**A search among crystals of space group P31m that contain nitrogen for a chosen Young's modulus**

Using GFN1-xTB in tblite 0.8.0, I calculated the Young's modulus for one candidate at a time, to find which of 8 crystals of space group P31m that contain nitrogen reaches 385 GPa within 10 GPa.

The following table gives the volume per atom of the candidates, taken from earlier calculations.

```
candidate  volume per atom (Å³)
Al6As3P2N                19.614
Ga6As3P2N                21.299
B6As5N                   11.679
B6AsP2N3                  9.228
B6P5N                    10.778
In6As3P2N                25.195
B6PN5                     6.848
YGa3In2N6                12.998
```

Among crystals of space group P31m that contain nitrogen, a larger volume per atom has mostly gone together with a lower Young's modulus in earlier results, and this guided the search. The search began with In6As3P2N, which gave 49 GPa. That is too low, so I took a crystal with a smaller volume per atom next: YGa3In2N6, with a volume per atom of 12.998 Å³. It gave 60 GPa. Since this falls short of the target, I turned to a crystal with a smaller volume per atom, namely B6AsP2N3 (9.228 Å³), and obtained 378 GPa. The search can stop here, as this crystal matches the target value, 385 GPa.